Question: at which strain along [111] under uniaxial stress does Li2InPd (F-43m) reach a Fermi velocity of 8.57 ×10⁵ m/s, to within 0.01 ×10⁵ m/s? The answer comes from RPBE calculations run in SIESTA. Keep in mind that results exist only at -2, -1, 0, +1 and +2 %.

A first calculation at 0 % comes out at 8.62 ×10⁵ m/s. Too high so far. To see which way the value moves, we add a run at +2 %, which gives 8.53 ×10⁵ m/s. Drawing a straight line through the last two results puts the target near +1.1 %. The nearest setting we can use is +1 %, with a result of 8.57 ×10⁵ m/s. This is close enough to the target of 8.57 ×10⁵ m/s, and the search ends after three runs.

To keep track, the runs above are listed again in the table, in the same order in which they were made.

| strain (%) | mean Fermi velocity (×10⁵ m/s) |
|---|---|
| 0 | 8.62 |
| 2 | 8.53 |
| 1 | 8.57 |